Calculations with PBE in VASP are used to find the strain along [0001] under uniaxial stress at which the uniaxial stress of Ti4VCN4 (R3m) comes to −4.19 GPa, within 0.40 GPa. The runs are limited to -1, -0.5, +0.5 and +1 %, and no other settings can be calculated.

A first run was made at −0.5 %, giving −2.12 GPa. The value obtained so far is too high. Since more stretching needs more tensile stress, the next run is made with −1 %, which gives −4.24 GPa. The result lies within the tolerance of the target, and no further runs are made. In total, two runs were required.